To find which of 11 crystals of three elements has an effective hole mass of 0.49 mₑ within 0.04 mₑ, we run revPBE calculations in FLEUR, one candidate at a time. The structures used here come from a prior relaxation with PBEsol.

From earlier calculations, we have the following values of minimum direct gap for the candidates.

| candidate | structure | minimum direct gap (eV) |
|---|---|---|
| AlBN2 | R-3m | 3.476 |
| CaBe2P2 | P-3m1 | 1.479 |
| Sc3In2N5 | C2/m | 1.695 |
| LaTeF | P4/nmm | 0.565 |
| CaCd2P2 | P-3m1 | 1.058 |
| Mg4TiN4 | P-43m | 2.738 |
| Mg4HfN4 | P-43m | 2.819 |
| Au4SO | P-43m | 1.167 |
| Sc3InN4 | C2/m | 1.476 |
| ZnCdTe2 | P3m1 | 0.991 |
| Al4Sb3As | I-42m | 1.139 |

Looking at earlier results for crystals of three elements, a larger minimum direct gap usually comes with a larger effective hole mass. The search makes use of this.

The search opens with AlBN2, and its effective hole mass is 0.68 mₑ. That is too high, so we turn to a crystal with a smaller minimum direct gap: Mg4HfN4, whose minimum direct gap is 2.819 eV. It gives 1.24 mₑ. The outcome for Mg4HfN4 runs against the rule of thumb, so the minimum direct gap cannot be all that matters. We proceed with the remaining candidates. Since the result is above the target, the next candidate should have a smaller minimum direct gap. We pick Al4Sb3As (1.139 eV), which gives 0.20 mₑ. A straight line through the last two results puts the target at a minimum direct gap of about 1.607 eV. Of the remaining candidates, Sc3In2N5 (1.695 eV) comes closest, and it gives 0.51 mₑ. This crystal fits the target of 0.49 mₑ, which ends the search.